This search targets a volume per atom of 11.49 Å³, within 0.01 Å³, for AlGa4Co5 (P4/mmm). The variable is the strain along [110] under uniaxial stress, and r2SCAN calculations in the unnamed code supply each value. Only the settings -1.5, -0.75, 0, +0.75 and +1.5 % enter the calculations, so the answer must come from among them.

Starting at 0 %, we find 11.45 Å³. The current result is too low, and stretching a crystal usually gives it more volume. The next run therefore uses +1.5 % and yields 11.53 Å³. Drawing a straight line through the two latest results puts the target near +0.75 %. At +0.75 %, the closest setting on offer, the result is 11.49 Å³. This meets the target of 11.49 Å³ within the tolerance, so no further runs are needed.